The aim is to find which of 11 crystals that contain copper has an electron mean free path at 300 K of 5 nm, within 1 nm. The electron mean free path at 300 K is calculated with PBEsol in the unnamed code, one candidate at a time.

The Fermi velocity of each candidate is known from earlier calculations:

<table>
<tr><th>candidate</th><th>structure</th><th>mean Fermi velocity (×10⁵ m/s)</th></tr>
<tr><td>Cu3Au</td><td>Pmm2</td><td>8.466</td></tr>
<tr><td>Hf2AlCu</td><td>P4/mmm</td><td>3.907</td></tr>
<tr><td>CuPt3</td><td>Cmmm</td><td>5.038</td></tr>
<tr><td>SrCuO2</td><td>P4/mmm</td><td>6.707</td></tr>
<tr><td>CuMo3</td><td>Cu3Au type</td><td>6.251</td></tr>
<tr><td>Ta2CuRh</td><td>I4/mmm</td><td>4.555</td></tr>
<tr><td>CaCuO2</td><td>P4/mmm</td><td>6.742</td></tr>
<tr><td>InCu2Sb</td><td>P-6m2</td><td>10.045</td></tr>
<tr><td>CuAuPd2</td><td>P3m1</td><td>4.208</td></tr>
<tr><td>Al2NiCu</td><td>Heusler</td><td>10.219</td></tr>
<tr><td>InCuPd2</td><td>I4/mmm</td><td>10.200</td></tr>
</table>

In crystals that contain copper, earlier results link a higher Fermi velocity mostly to a longer electron mean free path at 300 K. This trend guides which candidate comes next. CaCuO2 comes first and gives 31 nm. The result is too high. Next is Hf2AlCu, whose Fermi velocity is lower (3.907 ×10⁵ m/s), giving 5 nm. The result is within tolerance, and the search ends with this crystal after two runs.